We searched for the biaxial strain in the (0001) plane that gave Si5GeSnC5 (P3m1) a strain normal to the plane of -0.563 %, within 0.060 %. The calculations used PET-OMat-S in UPET 0.3.1. We could run the calculations at -1, -0.5, +0.5 and +1 % and at no other settings.

We started at +0.5 %. The result was -0.272 %. The current value was too high. The next step followed from the fact that a crystal that is stretched in a plane usually gets thinner across it. We chose +1 %. It gave -0.531 %. The result was close enough to the target of -0.563 %. The search ended after two runs.